### A target density among crystals that contain gallium

Which of 13 crystals that contain gallium has a density of 5.6 g/cm³, within 0.1 g/cm³? We answer this one candidate at a time. Each calculation uses r2SCAN in the unnamed plane-wave code. The following table shows the mean atomic mass for each candidate. These values are known in advance.

```
candidate	mean atomic mass (u)
Ga3SbN2 (Cmc2_1)	59.8
Ga2O3 (R3m)	37.5
GaIn2SbAs2 (P-3m1)	95.2
GaB6As (C2)	26.2
GaInAs2 (P3m1)	83.6
Ga7As6P (R3)	69.2
GaBSbAs (P3m1)	69.3
AlGa3P4 (P-43m)	45.0
AlGaPt (half-Heusler)	97.3
Al2Ga4As3P3 (P1)	54.2
BaAlGaO4 (P6_3)	42.6
Ga8Sb7P (F-43m)	90.1
GaIn3N4 (P3m1)	58.8
```

We limit the rule to crystals that contain gallium. For these, earlier results show that a higher mean atomic mass mostly means a higher density. The next candidate is chosen accordingly.

GaB6As is calculated first. Its density is 4.0 g/cm³.

This is too low. So a crystal with a higher mean atomic mass comes next. That is Al2Ga4As3P3, with a mean atomic mass of 54.2 u. It gives 4.2 g/cm³.

The value is too low. We choose GaBSbAs, whose mean atomic mass is higher, at 69.3 u. It returns 5.6 g/cm³.

That is the crystal we wanted. The search took three runs.